Task: among 14 crystals of space group Amm2, find one with a density of 5.33 g/cm³, within 0.20 g/cm³. Each candidate is calculated in turn with SevenNet-0 in SevenNet 0.13.0. The mean atomic mass of each candidate is already known:

```
candidate,mean atomic mass (u)
Sc3CdAg2Sn3,91.02
KMgZn3AsO3,42.50
CoNiCu4Sn2,76.15
Zr3TiO8,37.46
Gd2SiGe,103.80
VMnAlB2,30.90
Ga4SbAsP2,67.19
RbNaTa2O6,56.64
CaZr2PbO6,52.57
Zr3TiS8,48.17
TaNbW2Mo2,138.91
Ti2Nb3C2N3,44.05
BaCaHf2O6,63.04
La2Ni5Cu5,74.08
```

Earlier results for crystals of space group Amm2 show that a higher mean atomic mass mostly goes with a higher density. We use this to choose.

1. Start with CaZr2PbO6. The result is 6.01 g/cm³.
2. Too high. Next is Ti2Nb3C2N3, whose mean atomic mass is lower (44.05 u). The result is 6.71 g/cm³.
3. The rule of thumb did not hold for Ti2Nb3C2N3. Its result moved away from the target. The mean atomic mass is not all that counts. The search goes on. With the last result too high, VMnAlB2 follows (mean atomic mass 30.90 u, which is lower), and it gives 5.31 g/cm³.

The result meets 5.33 g/cm³. This is the crystal we sought, found after three runs.